Here is how I searched 11 crystals of space group Fm-3m that contain hafnium for an elastic constant C11 of 54 GPa, within 3 GPa. The runs used MACE-MPA-0 in MACE, one candidate at a time.

Earlier calculations give the formation energy for each candidate:

```
candidate  formation energy (eV/atom)
HfRuPb2O6                     −1.9119
BaCaHf2O6                     −3.4591
KHf2TiO6                      −2.7161
HfTiPb2O6                     −2.5718
KYHf2O6                       −3.2138
Ba2HfRuO6                     −2.7162
Mg7Hf                          0.0953
HfNbSn2O6                     −2.2665
SrHf2PbO6                     −3.1194
LiHf2BiO6                     −2.6479
Sr2HfGeO6                     −2.9872
```

Earlier results help here. For crystals of space group Fm-3m that contain hafnium, those with a higher formation energy mostly show a lower elastic constant C11. So the formation energy guides the search. First up was Ba2HfRuO6. The result was 290 GPa. Too high. Next was Mg7Hf, with a higher formation energy of 0.0953 eV/atom. The result was 54 GPa. That matches 54 GPa within the tolerance. This is the one. It took two runs.